The aim is to find, among 11 crystals of three elements, one whose bulk modulus is 57 GPa to within 6 GPa. Each candidate is calculated in turn with PBEsol, using VASP.

For each candidate, the volume per atom from earlier calculations is as follows.

| candidate | structure | volume per atom (Å³) |
|---|---|---|
| CrMoN2 | P4/mmm | 9.28 |
| CsBiS2 | R-3m | 29.67 |
| BaMgS2 | P4/mmm | 26.00 |
| K2AgP | Cmcm | 27.40 |
| Ca2AsCl | R-3m | 25.78 |
| ZnCd3Se8 | R-3 | 23.03 |
| Ge5SnN8 | I-4 | 11.86 |
| CsNa2Bi | Heusler | 33.51 |
| Al3Cu2Ir | P4/mmm | 13.09 |
| Sr3BiN | Pm-3m | 27.79 |
| MgCdO2 | P4/mmm | 11.59 |

Earlier results for crystals of three elements show that those with a larger volume per atom mostly have a lower bulk modulus, which helps choose where to look next. The search begins with Sr3BiN. Its bulk modulus is 48 GPa. Too low a value calls for a smaller volume per atom. The candidate K2AgP, with 27.40 Å³, is calculated next and gives 25 GPa. The step to K2AgP went against expectations and away from the target. The volume per atom alone does not decide the outcome, and we continue from here. Being too low, the last result points to a smaller volume per atom. Ca2AsCl, with 25.78 Å³, is calculated next and gives 36 GPa. Following a straight line through the two latest results, we aim for a volume per atom of about 22.69 Å³. That points to ZnCd3Se8 (23.03 Å³), which gives 61 GPa. With that, the crystal we were after is found, after four runs.